# The biaxial strain in the (001) plane at which ZrHfO4 (P-4m2) has the wanted mean nearest-neighbour distance

The question is which biaxial strain in the (001) plane gives ZrHfO4 (P-4m2) a mean nearest-neighbour distance of 2.0663 Å, to within 0.0010 Å. I answered it with PBEsol calculations in Quantum ESPRESSO 7.5. Runs are only available at -1.5, -0.75, 0, +0.75 and +1.5 %.

The first run, at 0 %, gives 2.0701 Å. Since stretching a crystal usually moves its atoms apart and the value so far is too high, -1.5 % is the next setting to try. It gives 2.0555 Å. The target is bracketed by -1.5 % and 0 %. At -0.75 %, between them, the result is 2.0629 Å. So the search ends without a match. Between neighbouring settings -0.75 % and 0 % the result passes 2.0663 Å, but neither is close enough. Best is -0.75 %, giving 2.0629 Å. Interpolating linearly, 2.0663 Å would be reached at about -0.40 %.